### Tuning the volume per atom of ScAl (CsCl type) by biaxial strain in the (001) plane

I need the biaxial strain in the (001) plane at which ScAl (CsCl type) has a volume per atom of 18.73 Å³, with a tolerance of 0.02 Å³. To find it I ran PBEsol calculations in VASP 6.6.1 at several settings. My runs are limited to -2.4, -1.2, 0, +1.2 and +2.4 %.

Starting point: -2.4 %, with a result of 18.58 Å³. The value so far is too low. Since stretching a crystal usually gives it more volume, I moved to -1.2 %, which gave 18.63 Å³. A linear estimate from the last two points puts the target near +1.2 %. I ran the closest setting, +1.2 %, and got 18.86 Å³. The straight line through the last two results meets the target at about -0.2 %. At 0 %, the closest setting, the result is 18.73 Å³. This is close enough to the target of 18.73 Å³, and the search ends after four runs.